The aim is to find the strain along [001] under uniaxial stress at which ZrAl (P4/mmm) has a uniaxial stress of -1.5 GPa, to within 0.2 GPa. The runs use vdW-DF-C09 in SIESTA 5.4.2. Keep in mind that runs are restricted to -1.6, -0.8, +0.8 and +1.6 %.

Run one is at -0.8 % and yields -0.9 GPa. The value so far is too high. Since more stretching needs more tensile stress, the next setting to try is -1.6 %. It gives -1.8 GPa. Between -1.6 % and -0.8 % there are no other settings, and the target of -1.5 GPa lies between their results. Neither result is within the tolerance, so no setting fits. The best we have is -1.6 %, giving -1.8 GPa. A linear estimate places the target near -1.33 %.